Determination of the biaxial strain in the (0001) plane at which RbLaAsCl (R3m) attains a specified minimum direct gap

A value of the biaxial strain in the (0001) plane is sought for which RbLaAsCl (R3m) has a minimum direct gap of 2.577 eV, within 0.007 eV. The minimum direct gap is calculated with HSE06@PBE using GPAW 26.7.0. Structural relaxation was carried out in advance with PBEsol. The available settings are restricted to -1, -0.5, 0, +0.5 and +1 %.

At 0 %, a value of 2.614 eV is obtained.
As the result is too high and a single run does not indicate the direction, a second calculation is performed at -1 %, yielding 2.543 eV.
From a straight line through the two latest points, the target is expected at about -0.52 %. A run at -0.5 %, the nearest possible setting, gives 2.579 eV.
The target of 2.577 eV is thus reached within the tolerance, and the search ends here.